**A search among point defects in crystals that contain sulfur for a crystal with a given change in volume per atom**

Among 17 point defects in crystals that contain sulfur, we seek one whose change in volume per atom equals 1.293 % within 0.300 %, evaluating the candidates one after another with PBE+D3(BJ) in the unnamed plane-wave code.

Earlier calculations provide the distance to the site's neighbours for every candidate, as summarised below.

```
candidate	crystal structure	defect	mean distance to neighbours (Å)
Sn4Se3S5	Cm	Cl-doped, cell of 24 atoms	2.78
WS2	P6_3/mmc	I-doped, cell of 24 atoms	2.79
ZrHfSe2S2	P3m1	Cl-doped, cell of 24 atoms	2.66
NbWSeS3	P3m1	Cr-doped, cell of 24 atoms	2.41
In4Se3S	P3m1	Bi-doped, cell of 32 atoms	2.92
TaWSe3S	P3m1	Cl-doped, cell of 24 atoms	2.57
TaMoS4	P-6m2	6.25% Cl	2.48
Ga3InSe2S2	P3m1	Al-doped, cell of 32 atoms	2.35
WMo3Te7S	Pm	Cl-doped, cell of 48 atoms	2.49
In4Te2SeS	P3m1	Bi-doped, cell of 32 atoms	2.86
HfTiSe2S2	P2/m	25% As	2.63
TaMo3S8	P-6m2	Re-doped, cell of 36 atoms	2.39
NbSbS4	P-6m2	Br-doped, cell of 24 atoms	2.95
NbMoSe2S2	P-6m2	25% Bi	2.99
Bi2Sb2Te5S	Pm	Cl-doped, cell of 40 atoms	2.99
NbVW2S8	Pmm2	P-doped, cell of 24 atoms	2.43
HfSnS4	P-3m1	V-doped, cell of 24 atoms	2.41
```

Since earlier results for point defects in crystals that contain sulfur show a larger distance to the site's neighbours mostly accompanying a larger change in volume per atom, the search among them relied on this tendency.

We begin with V-doped HfSnS4, which gives -2.995 %.

Since the result lies below the target, we turn to a crystal with a larger distance to the site's neighbours, namely Bi-doped In4Te2SeS (2.86 Å), which yields 1.303 %.

This crystal therefore meets the target of 1.293 %, which completes the search after two runs.